We run SIESTA 5.4.2 with PBEsol at several values of the biaxial strain in the (001) plane until the in-plane stress of KNi2Se2 (I4/mmm) lies within 0.090 GPa of −1.135 GPa. The setup permits runs at -2, -1, +1 and +2 %. No intermediate or further settings enter the calculation.

The first run, at +1 %, gives 0.582 GPa. The current value is too high. Since more stretching needs more tensile stress, the search moves to −2 %, which gives −1.301 GPa. The runs at −2 % and +1 % enclose the target. We place the next run at −1 % and get −0.873 GPa. The search ends without a match. Settings −2 % and −1 % sit next to each other and their results enclose −1.135 GPa, yet both miss the tolerance. The nearer one is −2 % at −1.301 GPa. Interpolating linearly between them gives roughly −1.6 %.